Runs with PBE in the unnamed code are used to find the pressure that brings the lattice parameter a of InAuO (Cmme) to 6.3404 Å, within 0.0090 Å. The choice is limited to 0, 1.5, 3 and 6 GPa, since runs are possible only there.

Starting at 0 GPa, the value is 6.4057 Å.

1.5 GPa comes next and gives 6.3392 Å. It was chosen because the value so far is too high and pressure usually shortens the lattice parameters.

That is close enough to 6.3404 Å. The search needed two runs in all.

Interpolation between the runs puts exactly 6.3404 Å at about 1.47 GPa.